# Crystals of three elements screened by effective hole mass

We have 10 crystals of three elements to choose from. We want one with an effective hole mass of 1.957 mₑ, give or take 0.100 mₑ. Each candidate is calculated in turn with rVV10 in the unnamed plane-wave code.

From earlier calculations, each candidate has a known minimum direct gap. The table collects them.

```
candidate              minimum direct gap (eV)
H8Se3C16 (P2_12_12_1)                     2.58
H27C17S (P-1)                             2.55
H16C11S2 (P-1)                            1.72
CdGe2Cl6 (P-3m1)                          2.64
W3MoSe8 (Imm2)                            1.18
MgSnS2 (P4/nmm)                           1.04
PtSnS4 (P2/m)                             1.09
W2SeS3 (P3m1)                             1.27
SnPBr (P3m1)                              0.96
W3Te5O (Cm)                               0.83
```

Earlier results for crystals of three elements show that those with a larger minimum direct gap mostly have a larger effective hole mass. We use this to guide the choice. We start with CdGe2Cl6. The result is 2.312 mₑ. We are above the target. So we look for a smaller minimum direct gap. H27C17S, at 2.55 eV, gives 3.230 mₑ. H27C17S moved us away from the target. The minimum direct gap alone does not decide the result. The search continues. We are above the target. So we look for a smaller minimum direct gap. H16C11S2, at 1.72 eV, gives 1.923 mₑ. H16C11S2 gives 1.923 mₑ. That meets the target of 1.957 mₑ. It took three runs.